Among 11 films with (110) faces, we look for an electron affinity of 1.165 eV, within 0.040 eV. Calculations with PBE+D3 in Quantum ESPRESSO test the candidates one after another. Each crystal structure was first relaxed with PBEsol, then used in these calculations. Earlier calculations give the band gap of each candidate. The table lists them.

| candidate | crystal structure | film | band gap (eV) |
|---|---|---|---|
| SnSe2(110) | I-42d | 10.2 Å | 1.13 |
| InAs(110) | zinc blende | 4.3 Å | 1.53 |
| MgGeAs2(110) | I-42d | 10.6 Å | 0.91 |
| In2SbP(110) | – | 8 Å, Sb at the surface | 0.50 |
| In2PN(110) | – | 8 Å, N at the surface | 0.22 |
| GeSn(110) | zinc blende | 10.8 Å, H-capped | 0.51 |
| AlAs(110) | zinc blende | 16.1 Å | 0.97 |
| In2AsP(110) | – | 8 Å, As at the surface | 1.15 |
| LiH(110) | rock salt | 5.6 Å | 3.31 |
| AgCl(110) | rock salt | 9.6 Å | 0.91 |
| InP(110) | – | 8 Å, P at the surface | 1.32 |

We can use a trend here. Earlier results for films with (110) faces show that the electron affinity is mostly smaller where the band gap is larger. This points to the next candidate.

First up: InAs(110), with an electron affinity of 3.513 eV. Too high. We move to a larger band gap and pick LiH(110) (3.31 eV). The result is 1.137 eV. This is within the tolerance. It is the crystal we were looking for.